This part looks for the strain along [1-100] under uniaxial stress that gives CdSe (wurtzite) a volume per atom of 28.040 Å³, within 0.020 Å³. All runs use PBEsol in the unnamed code. The workflow supports runs at -2.4, -1.2, 0, +1.2 and +2.4 % and at no other settings.

To begin with, we calculate at +1.2 % and get 28.225 Å³. With the value too high at this point, the physics helps: stretching a crystal usually gives it more volume. Following that, the next setting is −1.2 %, which gave 28.037 Å³. With that, the result is within the tolerance and the search is done.